Picking a crystal from crystals of three elements by its effective electron mass

One of 12 crystals of three elements is wanted with an effective electron mass of 0.63 mₑ, within 0.04 mₑ. Candidates are calculated one at a time with RPBE, using VASP. Earlier calculations already provide the minimum direct gap of each candidate, listed in the table below.

```
candidate  structure  minimum direct gap (eV)
Al5InN6         P31m                     2.86
Sc2SO2        I4/mmm                     2.29
Al5InAs6        P31m                     1.31
B2PN           P-4m2                     0.52
YTlS2           R-3m                     2.66
NaYS2           R-3m                     3.23
AlBP2           P3m1                     1.18
SnC2O6          C222                     2.04
Zn2TeSe         P3m1                     0.49
Sc5InN6         P2/m                     0.61
Ti2N2O        Cmc2_1                     2.09
Sc3In2N5      I4/mmm                     0.47
```

For crystals of three elements, previous calculations show that those with a larger minimum direct gap usually also have a larger effective electron mass, and the search makes use of this trend. To start with, Sc3In2N5 is calculated and gives 0.29 mₑ. The value lies below the target. A larger minimum direct gap is needed, and Sc5InN6, with 0.61 eV, gives 0.30 mₑ. That is too low, so the next candidate should have a larger minimum direct gap: Al5InAs6, with 1.31 eV. It gives 0.09 mₑ. Against expectation, Al5InAs6 takes the value away from the target. The minimum direct gap alone cannot decide the matter, and the search goes on. Being too low, the result points towards a larger minimum direct gap, so SnC2O6 is tried next. Its minimum direct gap is 2.04 eV, and it yields 0.60 mₑ. That is within the tolerance, so this crystal is the one the search was looking for, found after four runs.